For In5SbP4 (R3m), we want the biaxial strain in the (11-20) plane at which its in-plane stress equals −1.98 GPa within 0.20 GPa. Runs with PET-OMat-S in UPET 0.3.1 settle this. Calculations were possible only at -2, -1, +1 and +2 %.

The first run, at +1 %, gives 1.03 GPa. The value so far is too high. Since more stretching needs more tensile stress, the next setting should lie on the side that corrects this, so we try −1 %, which gives −1.00 GPa. Drawing a straight line through the last two results, we expect the target at about −2.0 %. The nearest setting we can use is −2 %. It gives −2.06 GPa. That meets the target: at −2 % the value is −2.06 GPa, after three runs in total.